**Search among crystals of three elements for a set minimum direct gap**

This memo tracks a search over 15 crystals of three elements. Target minimum direct gap: 1.145 eV, within 0.200 eV. Runs use HSE06 in VASP 6.6.1, one crystal at a time. All geometries come from a prior relaxation with PBEsol.

The mean atomic mass of each candidate is already known:

| candidate | mean atomic mass (u) |
|---|---|
| SnClF (P4/nmm) | 57.7 |
| CsCuO2 (Cmcm) | 57.1 |
| Sn4PbTe5 (I4/mmm) | 132.0 |
| In5AsP4 (I-4) | 77.3 |
| Cd5TeSe4 (Imm2) | 100.6 |
| CaClF (P4/nmm) | 31.5 |
| Ba3TiO5 (I4/mcm) | 60.0 |
| Pb3SeS2 (Immm) | 127.4 |
| Al3Sb2As (Imm2) | 66.6 |
| HfPdPb (half-Heusler) | 164.0 |
| Si14GeSn (P-42m) | 36.5 |
| Cd5SeS4 (I-4m2) | 76.9 |
| Li2TiF6 (P4_2/mnm) | 19.5 |
| Zn2SeS (P6_3mc) | 60.4 |
| Al5As4N (R3m) | 44.9 |

Earlier results for crystals of three elements show that a higher mean atomic mass mostly goes with a smaller minimum direct gap. This guides the choice.

We start with Sn4PbTe5. Result: 0.200 eV. Below target. Next candidate: Pb3SeS2, whose mean atomic mass is lower at 127.4 u. Result: 0.744 eV. Too low. Next is a crystal with a lower mean atomic mass: In5AsP4, at 77.3 u. It gives 1.252 eV. This is the crystal that was looked for. The search ends after three runs.